The question addressed here is what pressure gives Al2Cu2Ag2Au3 (P3m1) a density of 11.74 g/cm³, allowing a deviation of 0.03 g/cm³. It is answered by calculations with EAM in LAMMPS. The available settings are limited to 0, 1.5, 3, 4.5 and 6 GPa.

Starting at 0 GPa, the calculation returns 11.32 g/cm³. The result up to this point is too low. Given that pressure raises the density, the setting 1.5 GPa is taken next, and it gives 11.50 g/cm³.

Fitting a straight line to the two most recent points suggests about 3.5 GPa. The closest setting that can be used is 3 GPa, where the result is 11.68 g/cm³. The previous step approached the target without reaching it. A run further along, at 4.5 GPa, gives 11.85 g/cm³. Between the adjacent settings 3 GPa and 4.5 GPa, the results bracket the target of 11.74 g/cm³, yet both lie outside the tolerance. The best available choice is therefore 3 GPa, which gives 11.68 g/cm³. By linear interpolation, the target corresponds to about 3.5 GPa.